# Which of the crystals that contain niobium meets the formation energy requirement

Goal: pick, from 11 crystals that contain niobium, a crystal with a formation energy of -2.651 eV/atom within 0.100 eV/atom. The formation energy comes from SevenNet-0 runs in SevenNet 0.13.0, one candidate at a time.

The table below lists the known mean atomic mass of each candidate.

```
candidate	structure	mean atomic mass (u)
HfTa2Nb2C5	R3m	78.63
Nb4P3C	Pmmm	59.57
ZrNbSi4	C2/m	49.41
TaNb2SbC2S2	Pmn2_1	72.08
Nb3CoPd2Ge3	Amm2	85.38
HfNbO4	Pc	55.90
Nb3O7F	Cmmm	37.25
NbGa10Mo	R-3	73.84
TaNb2Ru3	P4/mmm	111.66
NbAlO4	P-42_1m	30.65
Hf2TiNbO8	Pmmm	52.15
```

Within crystals that contain niobium, a higher mean atomic mass mostly means a higher formation energy, as earlier results show. This trend steers the selection.

The search begins with Nb4P3C. Its formation energy comes out at -0.775 eV/atom. The result exceeds the target. We move to a lower mean atomic mass and take NbAlO4 (30.65 u), which yields -2.654 eV/atom. The result lies within the tolerance, so this is the crystal we look for, found after two runs.